For Sr2NbRuO6 (P4/mmm), the strain along [110] under uniaxial stress was sought at which the transverse strain equalled -0.594 % to within 0.070 %. All runs used MACE-MPA-0 in MACE. Runs were possible only at -2, -1, +1 and +2 %.

The starting point was +1 %. The result was -0.326 %.

Because a crystal that is stretched in one direction usually shrinks across it, and because the value so far was too high, the search continued with +2 %. This run gave -0.642 %. The result met the target of -0.594 % within the tolerance, so no further runs were made.